### Dependence of the volume per atom of Zr4TaC5 (I4/mmm) on strain along [100] under uniaxial stress

This section finds the strain along [100] under uniaxial stress giving Zr4TaC5 (I4/mmm) a volume per atom of 12.793 Å³, within 0.009 Å³, using SevenNet-0 calculations in SevenNet. The permitted settings are -1.6, -0.8, 0, +0.8 and +1.6 %. No other values can be requested.

The first run, at 0 %, gives 12.702 Å³. The current value is too low. Since stretching a crystal usually gives it more volume, the next setting is +0.8 %, which gives 12.746 Å³. From the last two points, a straight line predicts the target at about +1.65 %. Running at +1.6 %, the nearest available value, gives 12.790 Å³. The result matches 12.793 Å³ within the tolerance. The search ends after three runs.